Aim: among 11 crystals of space group P3m1, find one with a mean nearest-neighbour distance of 2.575 Å, within 0.040 Å. Candidates are calculated one by one with LDA in CP2K.

The table lists the mean atomic mass of each candidate, which is already known.

| candidate | mean atomic mass (u) |
|---|---|
| LaYO3 | 55 |
| CdPb2SeS2 | 112 |
| Sc2Al3BN6 | 22 |
| Cd4TeSeS2 | 90 |
| HgPbSb2Te5 | 143 |
| MgZnHgS3 | 64 |
| Ge2Se3S | 69 |
| Al8Te2Se3S3 | 50 |
| MgZn3Te4 | 91 |
| Al2TeSe | 65 |
| B2TeC | 40 |

Earlier results for crystals of space group P3m1 show that those with a higher mean atomic mass mostly have a larger mean nearest-neighbour distance. This guides the choice here, though the rule is drawn from crystals of space group P3m1 only.

The first candidate is Sc2Al3BN6, with a mean nearest-neighbour distance of 1.822 Å.

Below the target, so the search moves to a higher mean atomic mass. Cd4TeSeS2, with 90 u, gives 2.563 Å.

This is the crystal that was looked for, so the search ends here.